The workflow calculates the defect formation energy of 10 tin vacancies in crystals that contain carbon, one at a time. It stops when a result lies within 0.20 eV of 3.88 eV. The calculations use PBEsol in VASP 6.6.1.

Earlier calculations provide the starting data. The table lists the outward shift of the neighbours for each candidate.

```
candidate  crystal structure                                      defect  mean outward shift of neighbours (Å)
Si2GeSnC2               P3m1                Sn vacancy, cell of 23 atoms                                   0.1
Si3SnC4                 P3m1                Sn vacancy, cell of 31 atoms                                   0.0
Si5SnC6                 P3m1                Sn vacancy, cell of 47 atoms                                  -0.1
Si4SnC5                 P3m1                Sn vacancy, cell of 39 atoms                                   0.0
SnGeSiC                 P3m1  Sn vacancy (site 2 of 3), cell of 35 atoms                                  -0.1
Si7Sn2C                   Cm  Sn vacancy (site 2 of 2), cell of 29 atoms                                  -0.6
Sc3SnC                 Pm-3m                Sn vacancy, cell of 34 atoms                                   0.0
Hf2SnC              P6_3/mmc                Sn vacancy, cell of 31 atoms                                   0.0
SiSnC2                  P3m1  Sn vacancy (site 2 of 2), cell of 31 atoms                                   0.1
Nb2SnC              P6_3/mmc                Sn vacancy, cell of 31 atoms                                   0.0
```

For tin vacancies in crystals that contain carbon, earlier results show a trend. Where the outward shift of the neighbours is larger, the defect formation energy is mostly higher. The choice of candidates follows this trend.

Candidate one is the Sn vacancy in Si3SnC4. It yields 4.45 eV.

This result is too high. The next candidate therefore has a smaller outward shift of the neighbours. It is the Sn vacancy in Si5SnC6, with an outward shift of the neighbours of -0.1 Å. Its result is 4.01 eV.

This crystal meets the tolerance. The search among candidates is complete.